Finding the biaxial strain in the (0001) plane at which GaN (wurtzite) reaches a target minimum direct gap

At what biaxial strain in the (0001) plane is the minimum direct gap of GaN (wurtzite) equal to 2.81 eV, within 0.03 eV? We answer with G0W0@PBEsol runs in VASP. All crystal structures had first been relaxed with PBEsol. Only the settings 0, +1, +2 and +3 % can be used for runs.

At 0 %, the first run gives 3.14 eV. Since the first run sat at the end of the range and came out too high, the search can move in one direction only. Step: +2 %, giving 2.81 eV. So the setting sought is +2 %, where the value is 2.81 eV. It took two runs to reach 2.81 eV.